Which of 13 crystals that contain gallium has a band gap of 0.74 eV, within 0.10 eV? We calculate band gap for one candidate at a time, at the r2SCANh level with VASP 6.6.1. Prior to these calculations, the geometries were relaxed using r2SCAN. Known values of mean atomic mass for all candidates are given in the following table.

```json
[
  {"candidate": "AlGaIn3As4P (Cm)", "mean atomic mass (u)": 77.18},
  {"candidate": "Ga4AsN3 (P-43m)", "mean atomic mass (u)": 49.48},
  {"candidate": "Ga3In2As4P (R3m)", "mean atomic mass (u)": 76.95},
  {"candidate": "Ga2CuSbS2 (I-4m2)", "mean atomic mass (u)": 64.81},
  {"candidate": "GaAlN2 (P3m1)", "mean atomic mass (u)": 31.18},
  {"candidate": "Ga2SeS2 (Imm2)", "mean atomic mass (u)": 56.51},
  {"candidate": "InGaZnO4 (R3m)", "mean atomic mass (u)": 44.85},
  {"candidate": "Ga3Os (P4_2/mnm)", "mean atomic mass (u)": 99.85},
  {"candidate": "AlGaIn2Sb4 (R3m)", "mean atomic mass (u)": 101.67},
  {"candidate": "Ga2Ru (Fddd)", "mean atomic mass (u)": 80.17},
  {"candidate": "GaInCdO4 (R3m)", "mean atomic mass (u)": 51.56},
  {"candidate": "AlGa2In2As4P (Cm)", "mean atomic mass (u)": 72.67},
  {"candidate": "Ga2AsP (P-4m2)", "mean atomic mass (u)": 61.34}
]
```

Guided by earlier results for crystals that contain gallium, in which a higher mean atomic mass mostly accompanies a smaller band gap, the search picks candidates accordingly.

The calculation for AlGa2In2As4P comes first and returns 1.35 eV.

Since the value is too high, Ga2Ru is tried next, having a higher mean atomic mass of 80.17 u. It yields 0.68 eV.

This identifies the crystal sought, which concludes the search.